## Finding the pressure at which HfO2 (fluorite) reaches a given band gap

For HfO2 (fluorite), the band gap depends on the pressure. Using PBE in PySCF, we search for the pressure that gives 4.000 eV, within 0.006 eV. Consider only 0, 4, 8 and 12 GPa, since runs at any other setting are not possible here.

At 12 GPa, the calculation yields 4.081 eV. The first value is too high, and it was obtained at an end of the range. Only one direction is left. Setting 4 GPa gives 4.003 eV. The value is accepted. In total, two runs were made.